### Finding the thickness of a film with (100) faces that gives LiSiNO (Pca2_1) the right minimum direct gap

The question is which thickness of a film with (100) faces gives LiSiNO (Pca2_1) a minimum direct gap of 5.00 eV, within a tolerance of 0.02 eV. Each step is a calculation with HSE06@PBE, carried out in GPAW. The structures themselves were not optimized in this step but had already been relaxed with PBEsol. Because runs can only be performed at 5.2, 7.8, 10.4 and 13 Å, the question comes down to choosing among these settings.

At 10.4 Å, the opening run comes out at 5.15 eV. The result lies above the target. To find out which way to go, a second run is made at 5.2 Å, and it gives 4.81 eV.

As the target sits between the results at 5.2 Å and 10.4 Å, the setting 7.8 Å in between is tried next. The result is 5.01 eV. This is within the tolerance of the target value, so no further runs are needed.